### A search through crystals that contain zinc for a given longitudinal speed of sound

Which of 11 crystals that contain zinc has a longitudinal speed of sound of 3.933 km/s, within 0.100 km/s? To find out, the longitudinal speed of sound is calculated with PET-OMAD-S in UPET, one candidate at a time.

For every candidate, the volume per atom is known from previous calculations, as the following table shows.

| candidate | structure | volume per atom (Å³) |
|---|---|---|
| Zn2CdHg5Se4S4 | Amm2 | 25.2 |
| K6ZnCdH10 | I-42m | 17.5 |
| ZnHgSnSe4 | I-4 | 26.7 |
| ZnCd2TeS2 | P3m1 | 25.7 |
| ZnAg2GeTe4 | I-4 | 29.8 |
| ZnIn4P4S | R3m | 24.3 |
| Mg2ZnTe3 | I-4m2 | 31.5 |
| LiYZnP2 | Pmmm | 16.2 |
| Mg2ZnCuS4 | P4mm | 16.1 |
| ZnPtTeSe | P4/mmm | 20.0 |
| LiZnN | half-Heusler | 9.5 |

In earlier calculations on crystals that contain zinc, a larger volume per atom has mostly been accompanied by a lower longitudinal speed of sound, which gives the search a sensible direction. To start with, ZnHgSnSe4 is calculated and gives 2.853 km/s. Being too low, the result points towards a smaller volume per atom, so ZnPtTeSe is tried next. Its volume per atom is 20.0 Å³, and it yields 3.844 km/s. The result sits close enough to the target to settle the matter, and the search ends with this crystal after two runs.